The pressure is sought at which WMoO6 (P4/mmm) has a lattice parameter a of 5.356 Å, with a tolerance of 0.003 Å. Calculations with PBE in GPAW 26.7.0 decide the question. The set of permitted settings is restricted to 0, 3, 6 and 9 GPa.

The first run, at 0 GPa, gives 5.403 Å. It is known that pressure usually shortens the lattice parameters. With the present value too high, the next run uses 3 GPa and gives 5.379 Å.

Assuming a straight line through the last two results, the target lies near 5.9 GPa. The run is made at the closest available setting, 6 GPa, and gives 5.356 Å. With this result the target of 5.356 Å is reached within the tolerance, and the search stops.